The task was to find the biaxial strain in the (001) plane at which the in-plane stress of AlIn3P4 (P-43m) reached 2.0 GPa, within 0.2 GPa. This was determined with SevenNet-0 calculations in SevenNet. No runs could be made outside the settings -2.4, -1.2, +1.2 and +2.4 %.

Run one was done at +1.2 % and gave 1.1 GPa. It was known that more stretching needs more tensile stress. As the current value was too low, the search moved to +2.4 %, which gave 2.1 GPa. That value lay within the tolerance, and the search was closed.